Selecting among crystals of space group R3m by elastic constant C11

Which of 10 crystals of space group R3m has an elastic constant C11 of 192.38 GPa, within 3.00 GPa? Calculations in VASP with PBE answer this, one candidate after another.

The following table lists the volume per atom of the candidates. Each value is taken from earlier calculations.

```
candidate,volume per atom (Å³)
NaScPBr,23.840
MgHg4S5,26.184
ScInCdO4,14.240
Al2GaIn2Sb5,32.636
CsScPBr,30.308
RbScPBr,28.659
Al2SbAs,26.824
KScPBr,27.152
In4AsP2N,24.475
Al5SbAs3P,24.230
```

Earlier results for crystals of space group R3m help here. In them, volume per atom and elastic constant C11 mostly move in opposite directions. The choice of candidate follows from this.

The search begins with RbScPBr, which gives 56.94 GPa.

This is below the target. A smaller volume per atom should help. ScInCdO4 has a volume per atom of 14.240 Å³, and its result is 194.28 GPa.

The value meets the target of 192.38 GPa. The search ends with this crystal.